A target electron affinity among single layers

Among 11 single layers, we looked for one with an electron affinity of 3.263 eV, allowing 0.100 eV, and evaluated the candidates one by one with PBEsol in CP2K 2026.2.

The band gap of every candidate is available from earlier calculations and is collected here.

```
candidate  band gap (eV)
HfO2                5.11
CuF2                1.74
ZnGeBr6             1.33
AlN                 3.35
AlP                 2.23
BiSbS3              0.70
AlSb                0.51
AlAs                1.19
Na2ReI6             0.92
Mo3Se2S4            1.74
BiSbTe3             0.75
```

Among single layers, a larger band gap has mostly gone with a smaller electron affinity in earlier results, and this guides which candidate to try.

For ZnGeBr6, the first candidate, the electron affinity is 5.645 eV. The value is above the target, and the next candidate therefore has a larger band gap. For AlN, with 3.35 eV, the result is 2.059 eV. The last two results, taken on a straight line, call for a band gap near 2.67 eV, and the best match remaining, AlP with 2.23 eV, gives 3.299 eV. AlP gives 3.299 eV, which meets the target of 3.263 eV after three runs.